Searching among crystals with the rock-salt structure for a given Debye temperature

Among 10 crystals with the rock-salt structure, one is sought whose Debye temperature equals 324.31 K to within 9.00 K. Candidates are calculated one by one with r2SCAN in VASP.

The mean nearest-neighbour distance of each candidate is known from earlier calculations and is listed below.

```json
[
  {"candidate": "LiI", "mean nearest-neighbour distance (Å)": 2.9973},
  {"candidate": "SrSe", "mean nearest-neighbour distance (Å)": 3.1396},
  {"candidate": "NdS", "mean nearest-neighbour distance (Å)": 2.8869},
  {"candidate": "InP", "mean nearest-neighbour distance (Å)": 2.7471},
  {"candidate": "GaP", "mean nearest-neighbour distance (Å)": 2.5584},
  {"candidate": "ScP", "mean nearest-neighbour distance (Å)": 2.6618},
  {"candidate": "LuS", "mean nearest-neighbour distance (Å)": 2.6868},
  {"candidate": "KI", "mean nearest-neighbour distance (Å)": 3.5474},
  {"candidate": "LaO", "mean nearest-neighbour distance (Å)": 2.5715},
  {"candidate": "NaI", "mean nearest-neighbour distance (Å)": 3.2188}
]
```

Previous results for crystals with the rock-salt structure relate the two properties. Those with a larger mean nearest-neighbour distance mostly have a lower Debye temperature, and this directs the choice.

1. The search starts with SrSe, which gives 271.80 K.
2. This is too low, so a crystal with a smaller mean nearest-neighbour distance is next: NdS, with 2.8869 Å. It gives 300.06 K.
3. A straight line through the last two results puts the target at a mean nearest-neighbour distance of about 2.6701 Å. Of the remaining candidates, ScP is nearest, with 2.6618 Å. It gives 566.84 K.
4. The result exceeds the target. The next candidate should have a larger mean nearest-neighbour distance, and InP, at 2.7471 Å, is chosen. It yields 320.93 K.

The result matches the target of 324.31 K within the tolerance. This crystal is the one looked for.